The question is at which biaxial strain in the (001) plane the in-plane stress of Ga2BP3 (Imm2) reaches -3.24 GPa, within 0.60 GPa. It is answered by PBEsol calculations in the unnamed code. Only the settings -3, -1.5, +1.5 and +3 % can be used for the runs.

The search is started at -3 %, where -6.29 GPa results.
Because more stretching needs more tensile stress, a value that is too low indicates on which side the next setting should lie. The setting -1.5 % was taken and yielded -2.98 GPa.
This result is accepted, as it falls within the tolerance of the target. The search required two runs.